Among 13 films with (10-10) faces, one with a surface energy of 0.92 J/m² is sought. The tolerance is 0.10 J/m². Calculations run one by one with SevenNet 0.13.0 and SevenNet-0. The table below lists one value per candidate. That value is the mean nearest-neighbour distance, taken from earlier calculations.

| candidate | crystal structure | film | mean nearest-neighbour distance (Å) |
|---|---|---|---|
| ThAlRh(10-10) | P-62m | 6.1 Å | 2.6828 |
| Co2Rh(10-10) | CdI2 type | 4.5 Å | 2.3995 |
| CaAgP(10-10) | P-62m | 6.1 Å | 2.6845 |
| CuI(10-10) | wurtzite | 7.3 Å | 2.5433 |
| CuSe(10-10) | NiAs type | 10.1 Å | 2.5294 |
| TiC(10-10) | P6_3/mmc | 12.4 Å | 2.0799 |
| Pd2Si(10-10) | P-62m | 22.4 Å | 2.4478 |
| Li5Al4(10-10) | P-3m1 | 15.4 Å | 2.7132 |
| NiRu(10-10) | R-3m | 6.0 Å | 2.4798 |
| Sc2AlN3(10-10) | P-3m1 | 8.1 Å | 2.0167 |
| YGaPb(10-10) | P-62m | 6.6 Å | 2.9482 |
| CdTe(10-10) | wurtzite | 4.0 Å | 2.7963 |
| ScHf2C3(10-10) | P-3m1 | 8.5 Å | 2.2230 |

Earlier results for films with (10-10) faces show a trend. Those with a larger mean nearest-neighbour distance mostly have a lower surface energy. This guides the choice of candidate.

For Co2Rh(10-10), the first candidate, the surface energy is 2.17 J/m².

This is above the target. The next candidate should have a larger mean nearest-neighbour distance. The choice is Li5Al4(10-10) (2.7132 Å), which gives 0.77 J/m².

The linear estimate from the last two results is a mean nearest-neighbour distance of roughly 2.6796 Å. ThAlRh(10-10), with 2.6828 Å, is the closest of those left, and its result is 1.12 J/m².

The target is lower. Hence CaAgP(10-10) is tried, whose mean nearest-neighbour distance is larger at 2.6845 Å. Its value is 0.85 J/m².

With this result the search is complete after four runs. This crystal is the answer.